The question here is which volume per atom brings the band gap of NaI (zinc blende) to 4.48 eV within 0.01 eV, and we address it with r2SCAN in VASP. Because the runs could be performed only at 41.813, 43.148, 44.482 and 45.816 Å³, the search for the wanted value is restricted to these settings.

The search opens with a run at 44.482 Å³, which gives 4.42 eV. Since the value is too low and one point gives no direction, we try 45.816 Å³ next, which yields 4.37 eV. The straight line through the two latest points crosses the target at about 42.9 Å³, and the nearest available setting, 43.148 Å³, yields 4.48 eV. This meets the target of 4.48 eV within the tolerance, and the search stops.